We search 9 crystals that contain silicon for one with a minimum direct gap of 0.65 eV, within 0.10 eV, and calculate the minimum direct gap with G0W0@PBE in VASP for one candidate at a time. The crystal structures come from an earlier relaxation with PBE. Below, we list the mean atomic mass of each candidate, available before the search.

```
candidate	structure	mean atomic mass (u)
Si5GeC6	P31m	23.8
Si4GeC5	P3m1	24.5
Si3Ge2C5	P3m1	29.0
Mg2HfSiO6	R3	35.1
Si3Ge2Sn	Imm2	58.0
CrSi2	P6_422	36.1
Si2Ge	I-4m2	42.9
ZrSiC2	P6_3mc	35.8
Si7Sn	I-42m	39.4
```

The choice follows a trend from earlier results for crystals that contain silicon: where the mean atomic mass is higher, the minimum direct gap is mostly smaller.

The search begins with Si5GeC6. Its minimum direct gap is 3.17 eV. Too high. We therefore turn to CrSi2, whose mean atomic mass is higher at 36.1 u, and obtain 0.65 eV. The result identifies this crystal as the one sought, which completes the search.